The question here is which share of Sn replaced by Hf brings the lattice parameter a of SnSe2 (CdI2 type) to 3.71 Å within 0.01 Å, and we address it with PBE+D3(BJ) in the unnamed plane-wave code. Because the runs could be performed only at 0, 25, 75 and 100 %, the search for the wanted value is restricted to these settings.

The search opens with a run at 25 %, which gives 3.82 Å. Since the value is too high and one point gives no direction, we try 75 % next, which yields 3.77 Å.

Continuing in the same direction, a run at 100 % gives 3.72 Å, since the last step had not gone far enough. The value is therefore acceptable, and the search concludes after three runs in total.